**Search over thickness of a film with (100) faces for the mean nearest-neighbour distance of Si2GeC (Pmn2_1)**

Target for Si2GeC (Pmn2_1): mean nearest-neighbour distance of 2.016 Å, tolerance 0.002 Å. The setting varied is thickness of a film with (100) faces. Calculations use PBE in the unnamed plane-wave code. We can compute at 6.7, 8.4, 10 and 11.7 Å, and at no setting in between.

First run at 10 Å gives 2.006 Å. The value is below target. To find the direction, a second run at 11.7 Å gives 2.016 Å. That meets the target of 2.016 Å within tolerance. Search closed after two runs.